Starting from 10 films that contain germanium, candidates were calculated one by one with PBEsol in VASP to find one with an ionisation energy of 4.927 eV, within 0.100 eV.

The band gap of each candidate was known from earlier calculations and is listed below.

| candidate | crystal structure | film | band gap (eV) |
|---|---|---|---|
| SiGe4(100) | C2/m | 11.5 Å, H-capped | 0.892 |
| SiGeSn2(11-20) | R3m | 4.2 Å, H-capped | 1.639 |
| Si3GeSn2(100) | Imm2 | 4.1 Å, H-capped | 1.356 |
| SiGeO4(001) | P2_1 | 21.1 Å | 2.823 |
| Al2Ga2GeO8(001) | C2/m | 15.2 Å | 1.450 |
| LiGeBO4(100) | I-4 | 11.3 Å | 3.514 |
| GeSn4Te2S3(010) | R3m | 6.2 Å | 0.418 |
| SiGe5(010) | Imm2 | 18.0 Å, H-capped | 0.524 |
| SiGe3Sn2(11-20) | P3m1 | 8.4 Å, H-capped | 0.904 |
| GeSnTeSe(010) | Cm | 6.3 Å | 0.464 |

For films that contain germanium, earlier results indicated that the ionisation energy is mostly higher where the band gap is larger. This was used to pick candidates.

The first candidate was SiGeO4(001), with an ionisation energy of 8.079 eV.

To bring the value down, a smaller band gap was needed. GeSn4Te2S3(010), with a band gap of 0.418 eV, came next and gave 4.597 eV.

A straight line through the last two results put the target at a band gap of about 0.646 eV. Of the crystals left, SiGe5(010) came nearest (0.524 eV), and it gave 4.290 eV.

Contrary to the rule of thumb, SiGe5(010) took the value further from the target. The band gap alone did not decide the outcome, and the search went on. Since the value was too low, SiGe3Sn2(11-20) was calculated next, as its band gap of 0.904 eV was larger. The result was 4.519 eV.

A linear estimate from the last two results placed the target near a band gap of 1.581 eV. The closest remaining candidate was SiGeSn2(11-20), at 1.639 eV, which gave 4.981 eV.

SiGeSn2(11-20) met the target with 4.981 eV, after five runs.